# Pressure as a control on the mean nearest-neighbour distance of SiGe5N8 (Pm)

At which pressure would the mean nearest-neighbour distance of SiGe5N8 (Pm) come to 1.83 Å, within 0.01 Å? We answered this with PBE runs in GPAW. Runs were possible only at 0, 5, 10 and 20 GPa.

The search began at 20 GPa, with a result of 1.78 Å. Because pressure usually brings the atoms closer together, and the value so far was too low, we moved to 5 GPa. It gave 1.81 Å. A linear estimate from the last two runs put the target near -5.0 GPa, so we ran at 0 GPa, the closest setting available. It gave 1.83 Å. The value was within the tolerance, which ended the search.